The question addressed is at which strain along [010] under uniaxial stress the band gap of ZrPtS4 (P2/m) comes to 1.013 eV, within 0.009 eV. It is answered with HSE03 calculations in the unnamed plane-wave code. All structures had previously been relaxed using PBE+D3(BJ). Calculations can be carried out at -1.5, 0, +1.5 and +3 % and at no other settings.

A value of 1.072 eV results from the initial run at 0 %. This is too high, and one run does not show which way to go, so a second run is made at +1.5 %. It gives 1.007 eV. The tolerance is met, and the search is concluded after two runs. Exactly 1.013 eV is estimated, by interpolation, to be reached at about +1.36 %.